Selecting among crystals of four elements by minimum direct gap

Among 9 crystals of four elements, one with a minimum direct gap of 1.68 eV is wanted, to within 0.10 eV. The minimum direct gap is obtained for each candidate in turn with HSE03, using VASP 6.6.1. Each structure had first been relaxed with r2SCAN.

For every candidate, the mean atomic mass is known in advance:

```
candidate   structure  mean atomic mass (u)
Sr2HfTiO6      P4/mmm                  49.8
BaCaZr2O6        Amm2                  45.6
InCuSeS          Pmm2                  72.3
Zn5TeSeS3        Imm2                  63.0
Ca2ScTaO6      P4/mmm                  40.2
Al3In2As4P       Imm2                  64.1
MgHg4Te4Se        I-4                 141.6
Pb5TeSe2S2      I-4m2                 138.6
YScGa2N4         P4mm                  41.2
```

Previous work on crystals of four elements shows that a higher mean atomic mass usually goes with a smaller minimum direct gap. Within crystals of four elements, this serves as a guide when choosing which candidate to calculate.

First, Zn5TeSeS3 is calculated, giving a minimum direct gap of 1.99 eV. This is too high, so the next candidate has a higher mean atomic mass: InCuSeS, with 72.3 u. It gives 0.73 eV. A linear estimate from the last two results places the target at a mean atomic mass of about 65.3 u. The nearest remaining candidate is Al3In2As4P, at 64.1 u, which yields 1.69 eV. Being within the tolerance, this crystal satisfies the search, and no further candidates are examined.